I searched for the pressure at which the band gap of KF (rock salt) is 6.58 eV, give or take 0.07 eV, using LDA in PySCF. The crystal structures were relaxed with PBEsol before these calculations. For the setting itself, the options are limited to 0, 3, 6 and 9 GPa.

At 6 GPa, the first result was 6.76 eV.

Since the value was too high and a single run gives no direction, I tried 0 GPa next and got 6.03 eV.

With the target between the values at 0 GPa and 6 GPa, the next setting was 3 GPa, which gave 6.43 eV.

Neither of the adjacent settings 3 GPa and 6 GPa gets within the tolerance, although 6.58 eV lies between what they give. The best of them is 3 GPa, with 6.43 eV. By linear interpolation the target would be reached at about 4.4 GPa, which is not one of the available settings.

Below is a table of all the runs described above, in the order I made them.

```
pressure (GPa)	band gap (eV)
6	6.76
0	6.03
3	6.43
```